### Finding a crystal with a given effective electron mass among crystals that contain scandium

The search covers 8 crystals that contain scandium, with the goal of an effective electron mass of 0.130 mₑ within 0.020 mₑ. One candidate at a time is calculated with vdW-DF-C09, run in SIESTA. Structural relaxation was carried out in advance with PBE, and the values were calculated for those structures. The band gap of each candidate is already known from earlier calculations and is listed in the table below.

| candidate | band gap (eV) |
|---|---|
| Y3Sc4InN8 (Pm) | 0.4 |
| ScAlCu2O4 (P-3m1) | 1.8 |
| BaSc2HfO6 (R32) | 2.8 |
| NaSc3HgSb3As (R3m) | 0.3 |
| NaSc3HgSbAs3 (R3m) | 0.3 |
| LaYSc2O6 (R32) | 3.9 |
| BaSc2SnO6 (R32) | 1.1 |
| La2YSc3O9 (P-3m1) | 2.6 |

In earlier results for crystals that contain scandium, candidates with a larger band gap have mostly had a larger effective electron mass. This is used here to narrow the choice.

1. Starting with Y3Sc4InN8, we obtain 0.257 mₑ.
2. The result lies above the target, so the next choice is NaSc3HgSb3As, with a smaller band gap of 0.3 eV. This gives 0.140 mₑ.

This is the crystal the search was looking for, so no further candidates need to be checked.